**Exercise: choosing among crystals that contain arsenic by density**

Exercise: which of 11 crystals that contain arsenic has a density of 4.29 g/cm³, within 0.10 g/cm³? The density is calculated with vdW-DF-C09 in SIESTA, one candidate at a time.

Known beforehand is the mean atomic mass of every candidate:

```
candidate,mean atomic mass (u)
BaMnAsCl (Cm),76
ScInAsI (P-6m2),90
LiFeAs2O7 (C2),30
AlIn3As2P2 (Cm),73
Sr3SbAs (Pm-3m),92
Ga2In2AsP3 (R3m),67
InAs (P4/mmm),95
SnAs (rock salt),97
InAs (zinc blende),95
In2BAsP2 (I-4m2),63
BiAs (R3m),142
```

Earlier results for crystals that contain arsenic show mean atomic mass and density mostly rising together: a higher mean atomic mass, a higher density. The next candidate is chosen accordingly.

We start with SnAs: 6.65 g/cm³. Too high, so the next pick has a lower mean atomic mass: In2BAsP2, 63 u, giving 4.90 g/cm³. Since the value is too high, LiFeAs2O7 follows, its mean atomic mass being lower at 30 u. It yields 4.16 g/cm³. Solution. To reach 4.29 g/cm³, the wanted crystal would need a mean atomic mass between 30 u and 63 u, as follows from the results and the search rule. No untried candidate falls in this interval, and the search closes here. The closest value obtained was 4.16 g/cm³, for LiFeAs2O7.